## Mean nearest-neighbour distance of Zr4WSi5 (R-3m) as a function of pressure

The target is a mean nearest-neighbour distance of 2.620 Å ± 0.002 Å for Zr4WSi5 (R-3m). The required pressure is found from MACE-MPA-0 runs in MACE 0.3.16. Calculations are available only at 0, 2, 4 and 6 GPa.

The first run, at 0 GPa, gives 2.633 Å. The current value is too high, and pressure usually brings the atoms closer together. The search therefore moves to 2 GPa, with 2.620 Å. The result lies within tolerance, so the search stops after two runs.